At which pressure does the lattice parameter a of NbAlRu2 (Heusler) reach 6.161 Å, within 0.005 Å? I answer this with r2SCAN calculations in VASP. The settings I can compute are limited to 0, 3, 6, 9 and 12 GPa.

I start at 0 GPa and obtain 6.172 Å. So far the result is too high. Because pressure usually shortens the lattice parameters, the next run used 6 GPa. It gives 6.125 Å. The target lies between the results at 0 GPa and 6 GPa, so I run 3 GPa, between them. It gives 6.148 Å. I found no setting that works. The target of 6.161 Å lies between the results for 0 GPa and 3 GPa, which are neighbours in the list, yet both miss the tolerance. Closest: 0 GPa, with 6.172 Å. Linear interpolation puts the target near 1.4 GPa.